Which of the crystals that contain zinc had the effective electron mass we wanted

The question was which of 15 crystals that contain zinc had an effective electron mass of 0.096 mₑ, within 0.010 mₑ. We calculated the effective electron mass one candidate at a time, with PBEsol+D3(BJ) in GPAW. Before any of this, the crystal structures had been relaxed with PBEsol.

From earlier calculations we already had the minimum direct gap of each candidate, listed below.

\begin{tabular}{lr}
\hline
candidate & minimum direct gap (eV) \\
\hline
MgZn2SeS2 (P3m1) & 1.72 \\
Zn4SeS3 (P-43m) & 1.81 \\
SrZn2P2 (P-3m1) & 0.90 \\
Zn3HgTe2Se2 (Pmm2) & 0.30 \\
Zn3CdSeS3 (R3m) & 1.44 \\
Zn10TeSe8S (Cm) & 0.95 \\
ZnBeS2 (P3m1) & 3.14 \\
MgZn2S3 (P3m1) & 2.23 \\
ZnSiN2 (R-3m) & 2.80 \\
ZnSiAs2 (I-42d) & 1.03 \\
MgZn2CdS4 (P3m1) & 1.58 \\
MgZnSe2 (R3m) & 1.55 \\
MgZn2Te3 (P3m1) & 1.32 \\
ZnBeCdTe3 (P3m1) & 1.17 \\
MgZn2Se3 (P3m1) & 1.44 \\
\hline
\end{tabular}

For crystals that contain zinc, earlier results suggested that when the minimum direct gap was larger, the effective electron mass was mostly larger too. That steered the choice. We started with MgZn2SeS2, which gave 0.158 mₑ. It was too high, so we went for a crystal with a smaller minimum direct gap. That was MgZn2Te3, at 1.32 eV, and it came out at 0.102 mₑ. That matched 0.096 mₑ, which made this the crystal we had been after.